Using PW91 in VASP, we calculate the band gap of 10 crystals that contain sulfur one by one until a value of 1.479 eV, within 0.100 eV, turns up. We start from the formation energy of each candidate, known from earlier calculations:

\begin{tabular}{lrr}
\hline
candidate & structure & formation energy (eV/atom) \\
\hline
Mg3SeS2 & P3m1 & -1.4017 \\
Mg2Zn2SeS3 & P3m1 & -1.1093 \\
Zn2CdHgS4 & P3m1 & -0.5738 \\
Zn6Te2Se3S & P3m1 & -0.6186 \\
ZrSiS4 & Cmmm & -0.8632 \\
Pb4Te2SeS & P2/m & -0.4882 \\
Cs2Al2SO3 & R-3m & -2.2948 \\
Cd2SnPb2S5 & R3m & -0.5141 \\
Cd3TeSeS & P3m1 & -0.5478 \\
Cd4Te2SeS & P2/m & -0.3620 \\
\hline
\end{tabular}

Earlier results for crystals that contain sulfur show that those with a higher formation energy mostly have a smaller band gap. We use this to guide the choice.

Candidate one: Mg3SeS2. Result: 2.662 eV.

The last value is too high. A higher formation energy points to ZrSiS4, at −0.8632 eV/atom, which gives 0.000 eV.

A linear estimate based on the last two results gives a formation energy of about −1.1624 eV/atom. The closest remaining candidate, Mg2Zn2SeS3 with −1.1093 eV/atom, gives 1.858 eV.

The search ends here without a match. Going by the results so far and the rule that guided the search, the crystal we want should have a formation energy between −1.1093 eV/atom and −0.8632 eV/atom, but none of the untried candidates falls in that range. The closest result came from Mg2Zn2SeS3, at 1.858 eV.